We look for a crystal with a formation energy of −1.68 eV/atom, give or take 0.08 eV/atom, among 11 crystals that contain magnesium. Each candidate is calculated in turn with SevenNet-l3i5 in SevenNet.

Earlier calculations provide the volume per atom of every candidate, as summarized in the following table.

```
candidate    structure  volume per atom (Å³)
MgCdS2          P4/mmm                 19.63
Mg4MnS5           P3m1                 22.81
Mg2Cu3Au          R-3m                 15.62
MgCdF4            Cmmm                 13.65
Mg3Pb3Se2S4         Cm                 23.67
Mg2HgO3           Immm                 11.68
Mg3ZnO4           R-3m                  9.78
MgBi2O6           C2/m                 14.48
MgZnSe2           P3m1                 25.38
Mg3Zn3Se2S4         Cm                 19.82
Sr3MgNb2O9       P-3m1                 13.37
```

Earlier results for crystals that contain magnesium show that those with a larger volume per atom mostly also have a higher formation energy. We used this to guide the choice of candidates. For Mg3Zn3Se2S4, the first candidate, the calculated formation energy is −0.91 eV/atom. To bring the value down, we take Mg2Cu3Au, which has a smaller volume per atom (15.62 Å³). This gives −0.23 eV/atom. With Mg2Cu3Au the value went the wrong way, contrary to the rule of thumb. This shows that the volume per atom alone does not decide the result, and the search goes on. To bring the value down, we take Mg3ZnO4, which has a smaller volume per atom (9.78 Å³). This gives −2.35 eV/atom. A linear estimate from the last two results gives a volume per atom of about 11.63 Å³. The closest remaining candidate is Mg2HgO3, at 11.68 Å³. It gives −1.72 eV/atom. This is the crystal we were looking for, so the search ends here.